Among 14 crystals of space group C2/c, we search for one whose minimum direct gap equals 2.2 eV to within 0.2 eV. Each candidate is calculated in turn with PBE in GPAW 26.7.0. The structures used here had previously been relaxed with PBEsol.

For every candidate, the mean atomic mass is known in advance and is given in the following table.

```
candidate  mean atomic mass (u)
SrTe2C2N2                  56.4
KFeS2                      39.8
NaVO3                      24.4
RbLiF2                     32.6
KFeSe2                     63.2
YNbO4                      41.0
KFeTe2                     87.5
NiAs2                      69.5
Li2ZrO3                    25.5
RbSbO2                     59.8
LiNbO3                     29.6
AlTlF4                     51.2
Li2HfO3                    40.1
YTaO4                      55.6
```

Among crystals of space group C2/c, a higher mean atomic mass has mostly gone together with a smaller minimum direct gap in earlier results, and the search makes use of this. We begin with AlTlF4, for which the calculation gives 4.4 eV. Being above the target, this result leads us to NiAs2, which has a higher mean atomic mass of 69.5 u. The calculation returns 0.5 eV. This is too low, so a crystal with a lower mean atomic mass is chosen next: YTaO4, with a mean atomic mass of 55.6 u. It gives 4.2 eV. A straight line through the last two results puts the target at a mean atomic mass of about 63.1 u. Among the remaining candidates, KFeSe2 comes nearest, at 63.2 u, and it gives 0.6 eV. Fitting a straight line to the last two results places the target at a mean atomic mass of about 59.8 u. Among those left, RbSbO2 with 59.8 u comes closest, and the calculation returns 2.2 eV. This crystal is therefore the one being looked for, and the search stops.